We look for the strain along [001] under uniaxial stress at which the uniaxial stress of ZrTi3N4 (Pm-3m) reaches 5.208 GPa, within 0.700 GPa, using RPBE in SIESTA 5.4.2. Runs can only be done at -2, -1, +1 and +2 %.

At +1 %, the first result is 3.880 GPa. So far the result is too low. Given that more stretching needs more tensile stress, +2 % is the natural next step, and it gives 7.171 GPa. Neither +1 % nor +2 %, which are neighbours among the available settings, gives a result within the tolerance, although 5.208 GPa lies between the two. Of these, +1 % is closer, with 3.880 GPa. A linear estimate places the target near +1.4 %.